The task is to find, among 10 crystals that contain zinc, a crystal whose band gap is 2.3 eV within 0.1 eV. We use PBEsol in GPAW 26.7.0 and calculate one candidate after the other.

The table below lists the mean nearest-neighbour distance for each candidate, taken from earlier calculations.

| candidate | mean nearest-neighbour distance (Å) |
|---|---|
| ZnRe (CsCl type) | 2.6021 |
| ZnGeSb2 (I-42d) | 2.6175 |
| Zn2Hg3Pb3Se8 (Cmm2) | 2.5910 |
| MgZn2S3 (P3m1) | 2.3365 |
| NaZnCuTe2 (P-4m2) | 2.7136 |
| ZnNiSb (half-Heusler) | 2.5322 |
| ZnCdCu2Ag2 (Imm2) | 2.6051 |
| ZrZn2 (cubic Laves) | 2.7195 |
| Li4Zn4AsP3 (P-43m) | 2.4754 |
| MgZnAl4O8 (F-43m) | 1.9279 |

We pick candidates with one trend in mind. In earlier results for crystals that contain zinc, a larger mean nearest-neighbour distance mostly came with a smaller band gap. First we calculate ZrZn2 and obtain 0.0 eV. Since we are below the target, we move to a smaller mean nearest-neighbour distance and try MgZn2S3, with a mean nearest-neighbour distance of 2.3365 Å. This gives 2.3 eV. That meets the target of 2.3 eV within the tolerance, so this is the crystal we wanted.